We need the biaxial strain in the (010) plane that brings the volume per atom of Ag2PdO2 (Immm) to 13.11 Å³, within 0.03 Å³. Runs are made with PBEsol in VASP. Results can be obtained only for -2, -1, 0, +1 and +2 %.

We begin at +2 % and get 13.61 Å³. The value so far is too high. Since stretching a crystal usually gives it more volume, the next setting is +1 %. It gives 13.43 Å³.

By a straight line through the last two results, the target lies at about -0.8 %. Closest setting: -1 %. It gives 13.10 Å³. This is within the tolerance. The search ends after three runs.